## PdRuGe2 (P2_1): finding the biaxial strain in the (001) plane that gives the wanted density

For PdRuGe2 (P2_1), which biaxial strain in the (001) plane gives a density of 10.01 g/cm³? A result within 0.02 g/cm³ counts. We find out with MACE-MPA-0 in MACE 0.3.16. Only a fixed set of settings can be run: -2.4, -1.2, 0, +1.2 and +2.4 %.

We start at 0 %. The result is 9.83 g/cm³.

The last value was too low. Since stretching a crystal usually lowers its density, the right move is toward -1.2 %. The result there is 9.93 g/cm³.

From the last two runs, a linear estimate puts the target at about -2.2 %. We take -2.4 %, the closest available. It gives 10.00 g/cm³.

This is close enough to the target of 10.01 g/cm³, and we stop after three runs.

The table below lists all of these runs, in the order they were made.

| strain (%) | density (g/cm³) |
|---|---|
| 0 | 9.83 |
| -1.2 | 9.93 |
| -2.4 | 10.00 |